WC calculations in FLEUR are used to find the biaxial strain in the (001) plane at which TaIr3 (Cu3Au type) has a Fermi velocity of 5.801 ×10⁵ m/s, to within 0.010 ×10⁵ m/s. All geometries come from a prior relaxation with r2SCAN. Only the settings 0, +0.75, +1.5 and +2.25 % are open for runs.

Starting at 0 %, the result is 6.068 ×10⁵ m/s. The first run used a setting at one end of the available range, and its value came out too high. Only settings on one side remain, so the next run uses +1.5 %. It gives 5.928 ×10⁵ m/s. On a straight line through the last two runs, the target falls at about +2.86 %. The run at +2.25 %, closest to that, gives 5.806 ×10⁵ m/s. This meets the target within the tolerance, and no further runs are needed.